## The minimum direct gap of films with (010) faces that contain nitrogen: looking for a target value

Out of 14 films with (010) faces that contain nitrogen, I looked for one with a minimum direct gap of 1.379 eV, within 0.080 eV. Each candidate was calculated in turn using PBEsol in Quantum ESPRESSO 7.5. For each of the candidates, the mean nearest-neighbour distance is known from previous calculations. These values are given below.

| candidate | crystal structure | film | mean nearest-neighbour distance (Å) |
|---|---|---|---|
| ScAlGaN3(010) | Imm2 | 6.5 Å | 2.073 |
| YScN2(010) | C2/m | 8.3 Å | 2.175 |
| CaLiN(010) | Pnma | 7.3 Å | 2.056 |
| Zn2NCl(010) | Pna2_1 | 7.3 Å | 1.954 |
| Sc5GaN6(010) | C2/m | 14.1 Å | 2.127 |
| SiGeN2O(010) | Cc | 5.6 Å | 1.676 |
| Y2Sc3N5(010) | Immm | 4.6 Å | 2.155 |
| GaAlN2(010) | Pmc2_1 | 10.9 Å | 1.868 |
| Al3Ga2P4N(010) | Cm | 3.7 Å | 2.104 |
| Ga3InN4(010) | Cm | 6.5 Å | 1.909 |
| B4PN3(010) | Cm | 4.1 Å | 1.541 |
| Ta3N5(010) | Cmcm | 10.2 Å | 1.948 |
| AlGaInN3(010) | Cm | 9.7 Å | 1.908 |
| Sc3AlN4(010) | C2/m | 4.6 Å | 2.012 |

For films with (010) faces that contain nitrogen, earlier results suggest that a larger mean nearest-neighbour distance usually goes with a smaller minimum direct gap. This trend helped to decide which candidate to try next.

The calculation for SiGeN2O(010), the first candidate, gives 2.131 eV. Since the result is too high, I moved to AlGaInN3(010), whose mean nearest-neighbour distance is larger at 1.908 Å, and this gives 1.335 eV. As this falls within the tolerance, this crystal is the one sought, and no further crystals were examined.